Here the task is to tune the thickness of a film with (100) faces until the density of states near the Fermi level of Hf2TaSi2 (P4/mbm) is 0.885 states/eV per atom, within 0.010 states/eV per atom. The runs are done with PBEsol in CP2K 2026.2. The crystal structures had been relaxed with r2SCAN before these calculations. In this exercise, calculations are limited to 6.8, 10.2, 13.6 and 16.9 Å.

We start at 16.9 Å and get 0.639 states/eV per atom.

With 10.2 Å, the next run gives 0.748 states/eV per atom. This is the only direction left, because the first run used the last setting at one end of the range and its value was too low.

The last step went the right way but not far enough, so we go on to 6.8 Å. It gives 0.881 states/eV per atom.

That meets the target of 0.885 states/eV per atom within the tolerance, and the search ends.